### Search for the biaxial strain in the (010) plane that gives Al5GaN6 (Cm) a target minimum direct gap

At which biaxial strain in the (010) plane does Al5GaN6 (Cm) have a minimum direct gap of 3.64 eV? A deviation of up to 0.01 eV is accepted. The search uses PBEsol calculations run in SIESTA 5.4.2. Structures were not relaxed in this step. They had been relaxed beforehand with PBE. Runs are possible only at the following settings: -1.5, -1, -0.5 and 0 %.

Run 1: 0 %. Result: 3.60 eV. The first run used a setting at one end of the range. Its result was too low. Only settings on one side now remain. The next run uses -0.5 %. It gives 3.64 eV. The tolerance is met. The search concludes with two runs in total.